## Screening films with (10-10) faces for a target surface energy

Among 13 films with (10-10) faces, a crystal with a surface energy of 0.383 J/m², within 0.090 J/m², is sought. The candidates are calculated individually with PET-OMat-S in UPET.

Earlier calculations provide the mean nearest-neighbour distance for every candidate, as given in the following table.

| candidate | crystal structure | film | mean nearest-neighbour distance (Å) |
|---|---|---|---|
| Zn2SeS(10-10) | P6_3mc | 10.1 Å | 2.34 |
| MgTe(10-10) | NiAs type | 18.3 Å | 2.95 |
| TaNb2C3(10-10) | P-3m1 | 5.4 Å | 2.07 |
| ZrHf2CN2(10-10) | P-3m1 | 5.6 Å | 2.08 |
| Pd6Si2Ge(10-10) | P-62m | 5.7 Å | 2.41 |
| CoCu(10-10) | NiAs type | 4.3 Å | 2.38 |
| ScVC2(10-10) | R-3m | 3.5 Å | 1.92 |
| Zr3CN2(10-10) | P-3m1 | 5.7 Å | 2.10 |
| Hf3CN2(10-10) | P-3m1 | 5.5 Å | 2.08 |
| PdPtSi(10-10) | P-62m | 11.2 Å | 2.43 |
| AcN(10-10) | wurtzite | 7.3 Å | 2.39 |
| Co(10-10) | P6_3/mmc | 6.5 Å | 2.44 |
| Nb2Al3Ni(10-10) | P6_3/mmc | 4.4 Å | 2.54 |

The selection is guided by a trend seen in earlier results for films with (10-10) faces: those with a larger mean nearest-neighbour distance tend to have a lower surface energy.

The first result, for ZrHf2CN2(10-10), is 2.554 J/m². The value lies above the target. Moving to a larger mean nearest-neighbour distance, the next choice is MgTe(10-10) (mean nearest-neighbour distance: 2.95 Å), with the result 0.388 J/m². This is the crystal that was sought, and the search ends here.